**Share of Sc replaced by Y and the formation energy of Sc3Ga2InN6 (Cm)**

At which share of Sc replaced by Y does the formation energy of Sc3Ga2InN6 (Cm) come to -0.969 eV/atom, within 0.008 eV/atom? The question is addressed by calculations with r2SCAN, carried out in the unnamed plane-wave code. Calculations are available only at 0, 33.3, 66.7 and 100 %, so the question can be answered only for these settings.

Starting at 33.3 %, the calculation returns -1.012 eV/atom.

Too low a value after one run leaves the direction open, so 0 % is tried next and gives -1.093 eV/atom.

Reversing direction after the wrong step, the next run is made at 100 % and yields -0.934 eV/atom.

The last two runs, joined by a straight line, point to roughly 78 %. Since 66.7 % is the nearest setting available, it is calculated next and gives -0.968 eV/atom.

This lies within the tolerance, and the search ends.